The aim is to find the biaxial strain in the (001) plane at which the volume per atom of K2Se (antifluorite) reaches 36.00 Å³, within 0.07 Å³. This is determined by calculations with PBEsol in Quantum ESPRESSO. The setting can take only the values -1.6, -0.8, 0, +0.8 and +1.6 %, and no others are available for calculation.

The initial run is made at 0 % and gives 36.36 Å³. At this stage the result was too high. It is known that stretching a crystal usually gives it more volume. Accordingly, the search moved to -0.8 %, where the calculated value was 35.99 Å³. With 35.99 Å³ at -0.8 %, the target is met after two runs.